Which of 11 crystals of four elements has a volume per atom of 30.015 Å³, within 0.700 Å³? We calculate the volume per atom with PBE in VASP, one candidate at a time. Below we list the mean atomic mass of the candidates, known beforehand.

<table>
<tr><th>candidate</th><th>structure</th><th>mean atomic mass (u)</th></tr>
<tr><td>Ba2TiTaO6</td><td>P4/mmm</td><td>60</td></tr>
<tr><td>HfTi3WC5</td><td>R3m</td><td>57</td></tr>
<tr><td>LaCoPO</td><td>P4/nmm</td><td>61</td></tr>
<tr><td>InAgAsCl</td><td>I2_12_12_1</td><td>83</td></tr>
<tr><td>CaCdI2F2</td><td>R-3m</td><td>74</td></tr>
<tr><td>GaInSn4P2</td><td>P-6m2</td><td>90</td></tr>
<tr><td>Pr3Ga8CoSn2</td><td>Pmmm</td><td>91</td></tr>
<tr><td>RuMoSi2Ge2</td><td>Amm2</td><td>66</td></tr>
<tr><td>Sr2Al3InS8</td><td>Pm</td><td>45</td></tr>
<tr><td>NdFe4Co5Si4</td><td>I4/mcm</td><td>55</td></tr>
<tr><td>Sr3HfRuO7</td><td>I4mm</td><td>55</td></tr>
</table>

Earlier results for crystals of four elements show that those with a higher mean atomic mass mostly have a larger volume per atom. We use this to guide the choice. First we calculate Sr3HfRuO7, which gives a volume per atom of 14.231 Å³. We need a higher value, so we choose InAgAsCl, with a higher mean atomic mass of 83 u. Its result is 29.875 Å³. With this crystal the search is complete after two runs, since it is the one we are looking for.